To find the biaxial strain in the (0001) plane for which the density of Pb2SeS (R-3m) equals 7.671 g/cm³ within 0.007 g/cm³, we run a series of PW91 calculations in Quantum ESPRESSO. The calculations are limited to a fixed set of settings, namely 0, +0.5, +1 and +1.5 %.

We start at 0 %, which gives 7.689 g/cm³.

It is well established that stretching a crystal usually lowers its density. With the current value too high, the sensible next choice is +1 %, and it yields 7.615 g/cm³.

The target lies between the results at 0 % and +1 %, so we try +0.5 %, which lies between them. It gives 7.652 g/cm³.

The search ends without a setting that meets the tolerance. The target of 7.671 g/cm³ lies between the results for 0 % and +0.5 %, two neighbouring settings, but neither is close enough. The nearer of the two is 0 %, with 7.689 g/cm³, and a straight line between the two results reaches the target at about +0.24 %.

Here are all of the runs from this part, in the order in which they were made.

| strain (%) | density (g/cm³) |
|---|---|
| 0 | 7.689 |
| 1 | 7.615 |
| 0.5 | 7.652 |